**Which of the films that contain niobium has the wanted work function?**

Among 13 films that contain niobium, I look for one with a work function of 4.444 eV, allowing 0.060 eV either way. Each candidate is calculated separately with PBEsol in VASP.

From earlier calculations I already know the mean nearest-neighbour distance of each candidate:

\begin{tabular}{lrrr}
\hline
candidate & crystal structure & film & mean nearest-neighbour distance (Å) \\
\hline
NbAlCoRu(110) & P4mm & 8.7 Å & 2.5061 \\
Nb2Ge3O10(001) & – & 7 Å, Nb at the surface & 1.8946 \\
NbPd3(100) & I4/mmm & 7.8 Å & 2.6469 \\
NbSiC2(11-20) & P6\_3mc & 8.0 Å & 1.9033 \\
HfNb2CN2(001) & Immm & 18.8 Å & 2.1657 \\
Ta2NbRu3(110) & P4/mmm & 6.4 Å & 2.6323 \\
NbW3Mo2(001) & – & 13 Å, Nb at the surface & 2.6877 \\
Hf3Nb2C5(001) & – & 12 Å, Nb at the surface & 2.1745 \\
Zr2NbN3(10-10) & P-3m1 & 5.5 Å & 2.0767 \\
TaNb2C3(001) & I4/mmm & 6.7 Å & 2.1527 \\
Ta2NbC3(10-10) & P-3m1 & 5.4 Å & 2.0395 \\
TaNbN(11-20) & P3m1 & 7.7 Å & 2.0836 \\
Ta2Nb3Mo4(10-10) & – & 12 Å, Ta at the surface & 2.6737 \\
\hline
\end{tabular}

Earlier results on films that contain niobium link a larger mean nearest-neighbour distance to a larger work function in most cases, and I rely on that when picking candidates.

For Nb2Ge3O10(001), the first crystal I calculate, the result is 2.928 eV. Since the value is too low, I choose a crystal with a larger mean nearest-neighbour distance, namely NbW3Mo2(001) at 2.6877 Å. Its result is 4.705 eV. From the last two results, a straight line suggests a mean nearest-neighbour distance near 2.5712 Å. I take Ta2NbRu3(110), the nearest of those left at 2.6323 Å, and obtain 4.620 eV. Fitting a straight line through the two latest results, I estimate a mean nearest-neighbour distance of about 2.5176 Å. No remaining crystal is closer than NbAlCoRu(110), with 2.5061 Å, which gives 4.553 eV. The result lies above the target. Next I take Hf3Nb2C5(001), with a smaller mean nearest-neighbour distance of 2.1745 Å, and obtain 3.787 eV. My five runs did not turn up the crystal I was after. Judging by the results and by the rule that steered the search, its mean nearest-neighbour distance ought to lie between 2.1745 Å and 2.5061 Å. I have no untried candidate there, so I stop. The best I found was NbAlCoRu(110), at 4.553 eV.